At which shear strain between [001] and [110] does the minimum direct gap of AlAs (zinc blende) come to 1.69 eV, within 0.01 eV? Calculations with PBE in Elk are used to answer this. Calculations are available only at the following settings: 0, +1.5, +3 and +4.5 %.

A first calculation at +4.5 % gives 1.53 eV. With the first value too low at an end of the available range, all remaining settings lie on one side of it. Next comes +1.5 %, at which the result is 1.69 eV. This value is acceptable, being within the tolerance, and the search concludes with two runs in all.